Among 11 crystals of space group P-43m, one with an elastic constant C11 of 408 GPa (tolerance 9 GPa) is sought. Candidates are calculated one after the other with PET-OMat-S in UPET 0.3.1. Previous calculations have established the mean nearest-neighbour distance of each candidate. These values are collected here.

| candidate | mean nearest-neighbour distance (Å) |
|---|---|
| Si5C3 | 1.998 |
| In4SbAs3 | 2.717 |
| V4Ni4Si3Sn | 2.375 |
| Mg3ZnSe4 | 2.538 |
| Mn3ZnTe4 | 2.719 |
| InB3N4 | 1.718 |
| Al4SbAs3 | 2.523 |
| AlIn3P4 | 2.469 |
| Sc3BePS4 | 2.304 |
| Rb4MoS4 | 2.787 |
| Ga4SbAs3 | 2.531 |

In earlier results for crystals of space group P-43m, crystals with a larger mean nearest-neighbour distance were mostly found to have a lower elastic constant C11. This is taken into account when selecting the next candidate.

The search begins with Si5C3. Its calculated elastic constant C11 is 283 GPa. This is too low, so a crystal with a smaller mean nearest-neighbour distance is next: InB3N4, whose mean nearest-neighbour distance is 1.718 Å. It gives 410 GPa. This crystal therefore meets the requirement, which completes the search.